Our goal is a maximum zone-centre phonon frequency without LO shift of 621.0 cm⁻¹, within 20.0 cm⁻¹, among 10 crystals of space group P-3m1. We run MACE-MPA-0 in MACE on one candidate at a time. Earlier calculations give the mean nearest-neighbour distance for each of the candidates, as listed below.

| candidate | mean nearest-neighbour distance (Å) |
|---|---|
| Ga3Ag2 | 2.687 |
| VMnP2 | 2.323 |
| PtRu5 | 2.667 |
| Zr2HfGe3O9 | 2.104 |
| Mn3Ga2Co6Si | 2.425 |
| Nb4CS2N | 2.294 |
| Ti4Al2PC | 2.388 |
| Mn3Ga2Co6Ge | 2.468 |
| Ta2Pb4O9 | 2.153 |
| Mn3Ga2Co6Sn | 2.473 |

The choice is guided by what earlier results show for crystals of space group P-3m1: where the mean nearest-neighbour distance is larger, the maximum zone-centre phonon frequency without LO shift is mostly lower.

We start with Mn3Ga2Co6Ge, which gives 250.2 cm⁻¹. The value is below the target, so we go to a smaller mean nearest-neighbour distance. Ta2Pb4O9, with 2.153 Å, gives 792.8 cm⁻¹. A linear estimate from the last two results points to a mean nearest-neighbour distance of roughly 2.253 Å. The closest candidate left is Nb4CS2N, at 2.294 Å, which gives 444.4 cm⁻¹. After three runs, the search ends without a match. Going by the results so far and the rule we used to choose candidates, the crystal we want should have a mean nearest-neighbour distance between 2.153 Å and 2.294 Å, but none of the untried candidates falls in that range. The closest result was the one for Ta2Pb4O9, at 792.8 cm⁻¹.